The band gap of crystals of three elements: a screening for a target value

Which of 13 crystals of three elements has a band gap of 0.750 eV, within 0.030 eV? Calculations with WC in PySCF are run for one candidate at a time. The crystal structures were relaxed beforehand with PBE+D3(BJ).

The following table gives the known mean atomic mass of each candidate.

| candidate | mean atomic mass (u) |
|---|---|
| MoSeS (Pc) | 68.99 |
| TaBiSe4 (P-6m2) | 117.64 |
| NbBiSe4 (P-6m2) | 102.96 |
| MoSeS (Pm) | 68.99 |
| MoSeS (R3m) | 68.99 |
| Hf5Se8S2 (P3m1) | 105.89 |
| PtSnS4 (P2/m) | 73.67 |
| Re4Se3S5 (P3m1) | 95.17 |
| BiSbSe4 (P-6m2) | 107.77 |
| Hf5Se8S2 (P-3m1) | 105.89 |
| W4Se3S5 (P3m1) | 94.38 |
| WMoS4 (P-6m2) | 68.01 |
| ReSeS (R3m) | 99.08 |

Earlier work on crystals of three elements links the mean atomic mass to the band gap inversely. Where the mean atomic mass is higher, the band gap mostly falls. This guides the selection.

The first candidate is MoSeS (R3m). Its band gap comes out as 0.644 eV. This result is too low. A crystal with a lower mean atomic mass is taken next. This is WMoS4, with a mean atomic mass of 68.01 u, and it gives 0.755 eV. It meets the target of 0.750 eV within the tolerance. The search ends after two runs.